**Screening crystals of two elements for a given maximum zone-centre phonon frequency without LO shift**

Here we search 9 crystals of two elements for a maximum zone-centre phonon frequency without LO shift of 566.4 cm⁻¹, allowing 10.0 cm⁻¹. The calculations use BLYP in SIESTA 5.4.2 and treat one candidate at a time. The table below summarizes the volume per atom of each candidate, taken from earlier calculations.

| candidate | structure | volume per atom (Å³) |
|---|---|---|
| CdO | P4_2/mnm | 18.11 |
| Hf2Rh | I4/mcm | 20.32 |
| WC | WC type | 10.93 |
| MoC | WC type | 10.88 |
| Ta3Ga | Pm-3n | 18.08 |
| TiCo | CsCl type | 13.70 |
| NbRe | Cmmm | 16.96 |
| TaC | rock salt | 11.60 |
| MgZn | Pmma | 17.96 |

To choose among the candidates, we use a trend seen in earlier results for crystals of two elements: those with a larger volume per atom mostly show a lower maximum zone-centre phonon frequency without LO shift.

1. We begin with TiCo, which gives 209.3 cm⁻¹.
2. That lies below the target, so we look for a smaller volume per atom. The choice is MoC, whose volume per atom is 10.88 Å³, and the result is 559.7 cm⁻¹.

This is close enough to the target, so we have found the crystal in question.